A target elastic constant C13 among crystals of space group I-4m2

Using MACE with MACE-MPA-0, the workflow calculates the elastic constant C13 of 10 crystals of space group I-4m2 one by one until it finds a value of 124.8 GPa, within 4.0 GPa.

As a starting point, the workflow draws on earlier calculations of the volume per atom, listed here for every candidate.

| candidate | volume per atom (Å³) |
|---|---|
| Al5SbAs4 | 24.47 |
| HfCoNiSi2 | 13.56 |
| Si2Ge | 21.27 |
| Zn3Se2S | 22.53 |
| In5SbAs4 | 30.98 |
| ErFeNiSi2 | 14.81 |
| ZnGaCuIr | 13.71 |
| FeCoPd2 | 13.76 |
| Mg3Hg2Se5 | 28.70 |
| In3Sb2P | 32.64 |

For crystals of space group I-4m2, a larger volume per atom has mostly been found together with a lower elastic constant C13 in earlier results. The search uses this to decide which candidate to calculate next.

The first calculation, for In5SbAs4, yields 41.7 GPa. With the last result too low, FeCoPd2 is chosen next for its smaller volume per atom of 13.76 Å³. Its calculation gives 142.8 GPa. A straight line through the last two results puts the target at a volume per atom of about 16.83 Å³. Of the remaining candidates, ErFeNiSi2 comes closest with 14.81 Å³, and it gives 102.7 GPa. With the results in hand, the search comes to an end without a crystal that fits. Both the guiding rule and the values so far indicate a volume per atom between 13.76 Å³ and 14.81 Å³ for the wanted crystal, but the untried candidates all fall outside that range. The best approach to 124.8 GPa was FeCoPd2's, at 142.8 GPa.